**Working out the strain along [001] under uniaxial stress needed for a given transverse strain in ZrHfTi2O8 (C222)**

What we set out to find was the strain along [001] under uniaxial stress that brought the transverse strain of ZrHfTi2O8 (C222) to −0.330 % within 0.070 %, using PBEsol calculations in VASP. Only the settings -1.6, -0.8, +0.8 and +1.6 % are admissible for the calculations.

To begin with we ran at +1.6 %, and the result was −0.663 %. Since a crystal that is stretched in one direction usually shrinks across it, and our value was too low, we went to −0.8 % next. It came out at 0.336 %. A straight line through the last two runs reached the target at about +0.80 %. The nearest setting available was +0.8 %, and it gave −0.334 %. This result was close enough to the target of −0.330 %, and the search ended after three runs.